Finding the biaxial strain in the (001) plane that gives NaV4SbO12 (P-1) a chosen effective electron mass

At which biaxial strain in the (001) plane does the effective electron mass of NaV4SbO12 (P-1) come to 3.14 mₑ, within 0.02 mₑ? The following runs with r2SCAN in VASP 6.6.1 settle this. The geometries used here come from an earlier relaxation with PBEsol. Runs are limited to 0, +1, +2 and +3 %, and no other setting can be chosen.

Our first setting is 0 %. The result is 3.52 mₑ. The first run used the setting at one end of the available range, and its result was too high. That leaves only the settings on one side, so the workflow moves on to +2 %, which gives 3.14 mₑ. The result is within the tolerance, which ends the search.